The aim is to find the thickness of a film with (100) faces at which KCdSb (P4/nmm) has a mean nearest-neighbour distance of 3.0597 Å, to within 0.0020 Å. Calculations were performed with PBEsol using Quantum ESPRESSO. Results exist for the settings 4.8, 7.2, 9.6 and 11.9 Å only. Intermediate settings were not computed.

A first calculation at 11.9 Å gives 3.0750 Å.

The search began at the end of the range of settings. That result exceeded the target, which leaves settings in only one direction. Accordingly, 9.6 Å followed, with a result of 3.0603 Å.

The result is close enough to 3.0597 Å, so no further runs are needed. The search took two runs.